Runs with PBEsol in VASP 6.6.1 search for the pressure that brings the mean nearest-neighbour distance of Ni3Pd (Fm-3m) to 2.428 Å, within 0.002 Å. The available settings are 0, 3, 6 and 12 GPa, and nothing in between can be run.

The first run, at 3 GPa, gives 2.460 Å.

The value so far is too high. Since pressure usually brings the atoms closer together, the next setting is 12 GPa. It gives 2.429 Å. Here the search ends, since the result is within the tolerance.